# Finding the pressure that gives VBiSe4 (Cm) a target density

We look for the pressure at which VBiSe4 (Cm) has a density of 7.097 g/cm³, within 0.010 g/cm³, and run LDA calculations in CP2K 2026.2 to find it. A run is possible at 0, 0.5, 1 and 2 GPa, and at no setting in between or beyond.

We start at 0 GPa and obtain 7.012 g/cm³.

The current value is too low, and pressure raises the density. The search therefore continues with 0.5 GPa, where it finds 7.092 g/cm³.

This lies within the tolerance, so the search stops.